I want to find the pressure at which the lattice parameter a of Ga3In2As3P2 (Imm2) reaches 3.9732 Å, within 0.0040 Å, using PBEsol calculations in VASP 6.6.1. The settings open to me are 0, 1, 2 and 4 GPa, and nothing else.

The first run, at 1 GPa, gives 4.0233 Å.

Result is too high. From physics, pressure usually shortens the lattice parameters. Next I ran 4 GPa, and it gave 3.9705 Å. Good enough: the result is within tolerance, and I made two runs in total.